The question was at which biaxial strain in the (001) plane the volume per atom of KNaLi2Se2 (P4mm) comes to 22.969 Å³, within 0.020 Å³. I answered it by calculations with PET-OMat-S in UPET. Only the settings -2, -1, 0, +1 and +2 % can be run, and no values in between.

The first run, at +1 %, gave 23.100 Å³.

It is known that stretching a crystal usually gives it more volume. As the value was too high, the next run used 0 %, and the result was 22.964 Å³.

With this result the target is met within the tolerance, after two runs.

Between the runs, exactly 22.969 Å³ would lie at about +0.04 %, by interpolation.